Among 13 crystals of four elements, a crystal with a maximum zone-centre phonon frequency without LO shift of 309.07 cm⁻¹, within 30.00 cm⁻¹, was sought. Candidates were calculated one after another with r2SCAN in the unnamed code. The following table gives the volume per atom of the candidates, as found in earlier calculations.

| candidate | structure | volume per atom (Å³) |
|---|---|---|
| HfTiSi2O8 | Immm | 9.62 |
| MgCdHg3S5 | Imm2 | 25.18 |
| Al5GaAs3N3 | P3m1 | 15.94 |
| Al4CdAs4S | R3m | 23.27 |
| SnPb3Te2Se2 | R3m | 31.58 |
| SrTi2SnO6 | Amm2 | 12.35 |
| MgZrTlAg | F-43m | 20.75 |
| LiAl3As2Se2 | P-4m2 | 22.97 |
| AlGaInP3 | Cm | 22.03 |
| MgCdPb2Sb4 | I-4 | 36.54 |
| NaTi2BiO6 | P4mm | 12.64 |
| Sc2GeSnO7 | Cm | 13.34 |
| GaInGeO4 | R3m | 13.24 |

Since earlier results for crystals of four elements had mostly paired a larger volume per atom with a lower maximum zone-centre phonon frequency without LO shift, this relation was used to pick the next candidate.

The first candidate was AlGaInP3, with a maximum zone-centre phonon frequency without LO shift of 428.44 cm⁻¹. The value lay above the target. MgCdHg3S5, with a larger volume per atom of 25.18 Å³, was calculated next and gave 347.33 cm⁻¹. This was too high, so a crystal with a larger volume per atom came next: SnPb3Te2Se2, with 31.58 Å³. It gave 143.90 cm⁻¹. The search was stopped at this point. Judged by the results and by the rule behind the search, the crystal sought should have had a volume per atom from 25.18 Å³ to 31.58 Å³. None of the untried candidates lay within these bounds. The closest value recorded, 347.33 cm⁻¹, belonged to MgCdHg3S5.